## Required biaxial strain in the (001) plane for a given volume per atom of LiMn2N2F2 (Cm)

For LiMn2N2F2 (Cm) I looked for the biaxial strain in the (001) plane that gives a volume per atom of 11.79 Å³, accepting a deviation of up to 0.01 Å³. The calculations were done with PBE in VASP. Only the following settings can be run: -0.5, 0, +0.5 and +1 %.

My first setting was 0 %, which gives 11.63 Å³. It is known that stretching a crystal usually gives it more volume. The value I have is too low, so I stepped to +0.5 % on the appropriate side and obtained 11.71 Å³. From the last two runs, a linear estimate points to about +1.00 %, so I chose +1 % as the nearest available setting. It gives 11.79 Å³. This is close enough to the target of 11.79 Å³, and the search ends after three runs.